The aim here is to find the share of Si replaced by Sn at which the formation energy of TiSi3O8 (P3m1) reaches -2.447 eV/atom within 0.060 eV/atom, using PBEsol calculations in GPAW 26.7.0. Runs are available at 0, 33.3, 66.7 and 100 % and at no other settings, which means the setting in question can only be one of these.

The first run, at 66.7 %, gives -2.048 eV/atom. As the result is too high and the direction of change is not yet known, the next run is placed at 0 %, which yields -2.791 eV/atom. Drawing a straight line through the two most recent points puts the target at roughly 31 %, and the run at 33.3 %, the nearest available setting, yields -2.422 eV/atom. This satisfies the tolerance, and the search is complete.